Looking for the biaxial strain in the (001) plane that puts the density of Zr2HfTi3N6 (C2/m) at 7.718 g/cm³ to within 0.008 g/cm³, using PBEsol calculations in VASP. The available settings are limited to -1.5, -1, -0.5 and 0 %, and the answer must be sought among these.

Starting point -1.5 %, result 7.824 g/cm³. -0.5 % is the next setting to try, since the current value is too high and stretching a crystal usually lowers its density. It comes out at 7.721 g/cm³. That matches 7.718 g/cm³ within the tolerance. Search finished.